We want to find the biaxial strain in the (001) plane at which EuTa2O6 (P4/mmm) has a volume per atom of 13.550 Å³, within 0.020 Å³. The runs are done with PBE in VASP. Keep in mind that calculations are available only at -2.4, -1.6, -0.8 and 0 %, so the answer has to be one of these settings.

We start at 0 % and obtain 13.998 Å³. So far the result is too high. Recall that stretching a crystal usually gives it more volume. Following that, we try −0.8 % next and obtain 13.839 Å³. Drawing a straight line through the last two results, we expect the target at about −2.25 %. The nearest setting we can use is −2.4 %, and it gives 13.549 Å³. That is within the tolerance, which ends the search after three runs.